Runs with PBEsol in the unnamed plane-wave code determine at which biaxial strain in the (001) plane the density of SiGe5N8 (I-4) comes to 5.38 g/cm³, within 0.01 g/cm³. The available settings are limited to -1, 0, +1 and +2 %.

Starting at 0 % gives 5.43 g/cm³. The value so far is too high. Since stretching a crystal usually lowers its density, the next run uses +1 %, which gives 5.38 g/cm³. This meets the target within the tolerance. The search ends after two runs.